Searching crystals of three elements for a chosen extinction coefficient at 589 nm

In this example we search among 10 crystals of three elements. The goal is an extinction coefficient at 589 nm of 1.9, within 0.2. We run PBEsol calculations in VASP, one candidate after another. For each candidate, the band gap has been calculated before. These values are collected below.

```
candidate         structure  band gap (eV)
FeRuSi4                Pmma           0.00
LaSO                   Cmce           1.37
AgAuSn8                C222           0.00
Li2GaRh               F-43m           0.00
LiVO3                   R-3           2.58
CeGaO3     cubic perovskite           0.00
CaHF                 P4_222           3.21
LuYO3                  Pnma           4.22
NbPbO3     cubic perovskite           0.00
Al7InAs8              P-3m1           0.00
```

We can use earlier results for crystals of three elements. In these, a larger band gap usually comes with a lower extinction coefficient at 589 nm. So the band gap helps us choose.

First we calculate CaHF. The result is 0.0. The target is higher than this. We move to a crystal with a smaller band gap. That is LiVO3, at 2.58 eV. The result is 0.0. This falls short of the target. Next we look for a smaller band gap. We take LaSO, whose band gap is 1.37 eV. It yields 0.1. The value lies below the target. The next candidate should have a smaller band gap. FeRuSi4 has 0.00 eV, and it gives 1.8. So this crystal matches the target of 1.9. We can stop the search now.